The aim was to find the biaxial strain in the (001) plane for which ZrTa5C6 (P2/m) has a density of 13.656 g/cm³, to a tolerance of 0.020 g/cm³. Calculations were carried out with PET-OMAD-S in UPET. Runs are available at -3, -2, -1 and 0 % and at no other settings.

The first calculation, at −1 %, gave 13.354 g/cm³. It is known that stretching a crystal usually lowers its density. With the current value too low, the search moved to −3 %, where the result was 13.652 g/cm³. The result is within the tolerance, and no further runs were needed. In total the search took two runs.